At which pressure does the volume per atom of HgPbSe2 (R-3m) reach 24.64 Å³, within 0.10 Å³? PBE calculations in VASP are used to find out. Runs are available only at 0, 1.5, 3 and 6 GPa.

At 3 GPa, the starting point, the result is 25.73 Å³.

The result so far is too high. Since pressure lowers the volume per atom, the next run uses 6 GPa, which gives 24.66 Å³. The value falls inside the tolerance, and the search ends here.